In this example we search among 8 crystals that contain oxygen. The goal is a minimum direct gap of 0.824 eV, within 0.070 eV. We run PBE+D3(BJ) calculations in VASP 6.6.1, one candidate after another.

For each candidate, the volume per atom has been calculated before. These values are collected below.

```
candidate	structure	volume per atom (Å³)
CuAuO4F2	C2	13.31
NbGaO4	P2/m	12.50
V2O5	P-1	13.14
ZrSnO4	P-3m1	13.90
Li3AuH4O4	Cm	8.87
KYScTaO6	P4mm	13.05
ZnCdSn2O4	I4mm	17.02
ZnSnO3	C2/m	13.59
```

Earlier results for crystals that contain oxygen show a trend. Those with a larger volume per atom mostly have a smaller minimum direct gap. We use this to guide our choice. First we calculate ZrSnO4. The result is 2.296 eV. This result is too high. So we pick a crystal with a larger volume per atom. We choose ZnCdSn2O4, whose volume per atom is 17.02 Å³. It gives 0.835 eV. This is the crystal we were looking for. The search stops here.